We sought the biaxial strain in the (001) plane at which the minimum direct gap of Ba2ZrPbO6 (P4/mmm) reaches 0.748 eV, within 0.007 eV, using AM05 calculations in SIESTA. Prior to these calculations, all structures were relaxed with PBEsol. Runs can be carried out only at -1.2, 0, +1.2 and +2.4 %, with no intermediate settings.

Starting at 0 %, we obtain 0.706 eV. The result lies below the target. Because the direction of change is not yet known, a second run at +1.2 % was performed, which gives 0.658 eV. The linear estimate based on the last two runs is about -1.1 %, and the closest setting that can be used, -1.2 %, gives 0.747 eV. With this result inside the tolerance, the search stops, having taken three runs in total.